We sought the pressure at which the mean nearest-neighbour distance of In4As3P (R3m) reaches 2.5609 Å, within 0.0030 Å, using GFN1-xTB calculations in tblite 0.8.0. Runs are available at 0, 1, 2 and 4 GPa and at no other settings.

A calculation at 2 GPa gives a value of 2.5823 Å. The value obtained so far is too high. Since pressure usually brings the atoms closer together, the next run was made at 4 GPa, which gives 2.5590 Å. With the target of 2.5609 Å now matched within the tolerance, the search ends after two runs. An interpolation of the results places the exact target of 2.5609 Å at about 3.84 GPa.